## Which pressure gives MgCdSnO3 (P4mm) the lattice parameter a we want?

The goal is to find the pressure that brings the lattice parameter a of MgCdSnO3 (P4mm) to 3.95 Å, with a tolerance of 0.01 Å. Each run is a CHGNet 0.3.0+D3(BJ) calculation in the chgnet package. The settings you can choose from are 0, 2, 4 and 6 GPa, and nothing in between can be run.

Our first run is at 4 GPa. The result is 3.91 Å. So far the value is too low. Since pressure usually shortens the lattice parameters, the next run uses 2 GPa, which gives 3.93 Å. A straight line through the last two runs reaches the target at about 0.0 GPa. The nearest available setting is 0 GPa, which gives 3.95 Å. This lies within the tolerance of the target, so no further runs are needed.

The table below lists all the runs described above, in the order in which they were made.

| pressure (GPa) | a (Å) |
|---|---|
| 4 | 3.91 |
| 2 | 3.93 |
| 0 | 3.95 |